Matching a wanted density within a set of crystals of space group P-3m1

We look for a density of 3.454 g/cm³, within 0.200 g/cm³, among 9 crystals of space group P-3m1. Each candidate is calculated separately. The method is PBE+D4, the program CP2K. We start from the mean atomic mass, which is known for all candidates:

| candidate | mean atomic mass (u) |
|---|---|
| Rb2CuSbBr6 | 83.57 |
| Cs3Sb2Cl9 | 68.66 |
| AlBN2 | 16.45 |
| Ba6Bi2PN | 128.69 |
| Bi3Te2S | 152.37 |
| Rb2CuSbCl6 | 56.89 |
| Bi3Te2Se | 160.19 |
| Li2MgAg3 | 60.30 |
| Bi3Te2O | 149.69 |

Among crystals of space group P-3m1, a higher mean atomic mass mostly goes with a higher density. Earlier results show this. It guides our choice. We start with Rb2CuSbBr6. The result is 4.300 g/cm³. This lies above the target. So we move to a lower mean atomic mass. Cs3Sb2Cl9 has 68.66 u and gives 3.365 g/cm³. This crystal meets the target of 3.454 g/cm³. The search ends after two runs.